This search concerns 9 crystals of three elements, of which one with an elastic constant C12 within 4.00 GPa of 157.60 GPa is to be found. Each candidate is evaluated separately in UPET with PET-MAD-S 1.6+D3(BJ). Earlier calculations provide the volume per atom for every candidate, as shown below.

```
candidate         structure  volume per atom (Å³)
Zn2TeS                 P3m1                23.533
HfNF           half-Heusler                11.213
CaHfS3                  R32                23.074
Ga2InSb3               P3m1                30.398
Ba3CaBr8              Pm-3m                35.519
PbTiO3     cubic perovskite                12.056
Mg3Te2Se              I-4m2                30.542
LiGaS2                I-42d                19.584
Si3Ge3N8                 R3                10.275
```

Earlier results for crystals of three elements show that those with a larger volume per atom mostly have a lower elastic constant C12. This is used to guide the choice of candidates. The search begins with Mg3Te2Se, giving 22.08 GPa. Being below the target, the result points to a smaller volume per atom. For Si3Ge3N8 (volume per atom 10.275 Å³), the calculation gave 156.06 GPa. With this result inside the tolerance, the search among the crystals was concluded after two runs.